Using r2SCAN in VASP, we calculate the ionisation energy of 15 films that contain sulfur one after another until one reaches 4.568 eV within 0.060 eV. A relaxation with PBEsol provides the crystal structures used here. Earlier calculations provide the band gap for every candidate, as the following table shows.

| candidate | crystal structure | film | band gap (eV) |
|---|---|---|---|
| BaCSNCl(010) | P2_1/m | 6.9 Å | 4.28 |
| SnPbTeS(11-20) | R3m | 8.6 Å | 1.05 |
| Pb2TeS(110) | P4/mmm | 12.6 Å | 0.76 |
| Mg2SeS(11-20) | R-3m | 5.6 Å | 0.96 |
| SrCa4S5(11-20) | R-3m | 4.0 Å | 3.34 |
| Pb5SeS4(11-20) | R-3m | 8.4 Å | 1.52 |
| Cd5SeS4(11-20) | R3m | 6.2 Å | 2.12 |
| GeSnTeS(11-20) | R3m | 4.2 Å | 1.25 |
| MgS(001) | rock salt | 7.8 Å | 3.45 |
| CuAgS(100) | Cmcm | 7.8 Å | 1.73 |
| LiAlS2(11-20) | R3m | 11.3 Å | 2.67 |
| Ca3Mo3S4O8(001) | – | 8 Å, S at the surface | 1.90 |
| Pb3Te2S(100) | I4/mmm | 4.5 Å | 1.36 |
| Cd3Se2S(010) | Imm2 | 6.4 Å | 2.03 |
| KHS(110) | P2_1/m | 9.5 Å | 3.87 |

In earlier results for films that contain sulfur, the ionisation energy is mostly higher where the band gap is larger. This guides which candidate we examine next. For Mg2SeS(11-20), the first candidate, we obtain an ionisation energy of 4.791 eV. To bring the value down, we select Pb2TeS(110), whose band gap of 0.76 eV is smaller, and obtain 4.532 eV. This crystal therefore matches the target of 4.568 eV, and the search stops after two runs.